So here's the problem: for ZrO2 (P4_2/nmc), what biaxial strain in the (001) plane gives a mean nearest-neighbour distance of 2.072 Å, to within 0.002 Å? We'll work it out with MACE-MPA-0 calculations in MACE 0.3.16. Runs exist for -2, -1, 0, +1 and +2 %. Those are the only settings we can pick from.

Our first setting is 0 %, and it gives 2.091 Å. The value so far is too high. We know that stretching a crystal usually moves its atoms apart, so the next setting should lie on the side that corrects this. That points to −2 %, which gives 2.071 Å. So the result falls within the tolerance, and the search is finished after two runs. An interpolation between the runs puts an exact 2.072 Å at roughly −1.90 %.